Calculations with UPET at the PET-OMAD-S level were used to find the pressure for which the Debye temperature of Mg3Sb2 (P-3m1) lies within 1.0 K of 256.3 K. Only a fixed set of settings could be run, namely 0, 1, 2 and 3 GPa.

The starting point was 0 GPa, where the value came out as 245.6 K.

At the extreme setting used first, the result came out too low. This left settings on one side only, and the following run, at 2 GPa, gave 256.7 K.

The result meets the target of 256.3 K within the tolerance, which ended the search after two runs.

An interpolation between the runs places the exact value of 256.3 K at about 1.93 GPa.